Task: find the biaxial strain in the (0001) plane at which the volume per atom of Ag3SbS3 (R3c) reaches 21.099 Å³, within 0.009 Å³. Calculations use PBEsol in VASP. Runs can only be made at the following settings: -2.4, -1.6, -0.8 and 0 %.

At 0 %, the first calculation yields 21.275 Å³. Status: the value is too high. It is known that stretching a crystal usually gives it more volume. Setting -0.8 % lies on the side this indicates, and its result is 21.226 Å³. A straight line through the two latest points meets the target near -2.87 %, so -2.4 % is chosen. Result: 21.102 Å³. That meets the target of 21.099 Å³ within the set tolerance, so no further runs are needed.